How the strain along [1-100] under uniaxial stress is chosen to give TaNbN2 (P321) a wanted volume per atom

For TaNbN2 (P321), a volume per atom of 11.666 Å³ is wanted, with a tolerance of 0.006 Å³. The strain along [1-100] under uniaxial stress is changed from run to run, and the volume per atom is calculated each time with SevenNet-l3i5 in SevenNet. It should be kept in mind that runs are possible at -1.5, -0.75, 0, +0.75 and +1.5 % and at no other settings.

The first run is made at 0 %, and a value of 11.712 Å³ is obtained.

So far the result is too high. It is known that stretching a crystal usually gives it more volume. Accordingly, −0.75 % is tried next, and 11.682 Å³ is obtained.

From the last two runs, a straight line gives about −1.15 % for the target. The closest available setting, −1.5 %, is chosen, and 11.652 Å³ is found.

No available setting gives a result within the tolerance. The target, 11.666 Å³, falls between the results of −1.5 % and −0.75 %, which are adjacent settings. Of these, −1.5 % comes closest, with 11.652 Å³. If a straight line is drawn between the two results, it meets the target at roughly −1.15 %.

The table below summarises the runs described above, listed in the order in which they were performed.

```
strain (%)  volume per atom (Å³)
0                         11.712
−0.75                     11.682
−1.5                      11.652
```